Identifying a crystal with a given ionisation energy among films with (11-20) faces that contain selenium

Which of the 12 films with (11-20) faces that contain selenium has an ionisation energy of 5.74 eV, within 0.05 eV? To answer this, candidates were calculated one after another with LDA in CP2K.

Earlier calculations provide the mean nearest-neighbour distance of each candidate. These are collected in the following table.

| candidate | crystal structure | film | mean nearest-neighbour distance (Å) |
|---|---|---|---|
| GeSnTeSe(11-20) | R3m | 6.3 Å | 2.615 |
| Zn2TeSe(11-20) | P3m1 | 6.2 Å | 2.424 |
| CdPbSeS(11-20) | R3m | 6.0 Å | 2.528 |
| ZnCdSe2(11-20) | P3m1 | 8.3 Å | 2.434 |
| Zn3Cd2Se2S3(11-20) | R3m | 3.9 Å | 2.295 |
| Cd2HgTe2Se(11-20) | P3m1 | 4.5 Å | 2.650 |
| MgZnSeS(11-20) | P3m1 | 8.1 Å | 2.347 |
| Zn2SeS(11-20) | R3m | 3.9 Å | 2.259 |
| Pb2SeS(11-20) | R3m | 6.3 Å | 2.638 |
| SnPbTeSe(11-20) | R3m | 4.4 Å | 2.784 |
| AlTlSeS(11-20) | R3m | 7.3 Å | 2.504 |
| InAgSe2(11-20) | P3m1 | 8.6 Å | 2.544 |

Earlier data for films with (11-20) faces that contain selenium suggest that the mean nearest-neighbour distance and the ionisation energy vary in opposite directions: where the mean nearest-neighbour distance is larger, the ionisation energy is mostly lower. The choice of candidates followed this pattern.

1. The initial candidate was CdPbSeS(11-20), whose ionisation energy came out at 5.12 eV.
2. The result lies below the target. The next candidate, MgZnSeS(11-20), has a smaller mean nearest-neighbour distance (2.347 Å) and gave 6.20 eV.
3. A straight line through the last two results places the target at a mean nearest-neighbour distance of about 2.424 Å. Of the remaining candidates, Zn2TeSe(11-20) (2.424 Å) comes closest, and it gave 5.71 eV.

As the value lies within the tolerance, this is the crystal sought, found after three runs.